The question here is at which pressure the minimum direct gap of CS2 (Pbcn) reaches 2.68 eV, within 0.02 eV. We answer it with LDA calculations in Quantum ESPRESSO. The crystal structures had been relaxed with HSE06+D3 before these calculations. The available settings are 0, 0.5, 1, 1.5 and 2 GPa, and no others can be run.

Starting at 0 GPa, we get 2.99 eV. The first run already used the setting at one end of the range, and the result came out too high. That leaves only the settings on one side, so the next run uses 0.5 GPa, which gives 2.80 eV. The last two runs, joined by a straight line, point to about 0.82 GPa. So we take 1 GPa, the closest available setting, which gives 2.68 eV. With that, the result is inside the tolerance and no further runs are needed.